At which pressure does the lattice parameter a of NaBiO3 (R-3) reach 5.62 Å, within 0.01 Å? We answer this with calculations using PBE in VASP. Runs are available at 0, 1.5, 3, 4.5 and 6 GPa and at no other settings.

We start at 4.5 GPa and get 5.60 Å.

Our current value is too low. Because pressure usually shortens the lattice parameters, the next run uses 1.5 GPa, and the result is 5.65 Å.

A straight line through the last two runs reaches the target at about 3.3 GPa. The nearest available setting is 3 GPa, which gives 5.62 Å.

This lies within the tolerance, so we are done.